At what biaxial strain in the (001) plane does Ga2Se3 (Cc) have a volume per atom of 24.6 Å³, within 0.1 Å³? Calculations with PET-MAD-S 1.6 in UPET answer this. Runs exist for -2.25, -1.5, -0.75 and 0 % only.

The search begins at 0 %, with a result of 25.2 Å³. At this point the value is too high. From physics, stretching a crystal usually gives it more volume, so -0.75 % comes next, with a result of 24.9 Å³. On a straight line through the previous two results the target falls at about -1.50 %. Running at -1.5 %, the nearest setting, gives 24.6 Å³. The search is complete after three runs, since the result lies within the tolerance.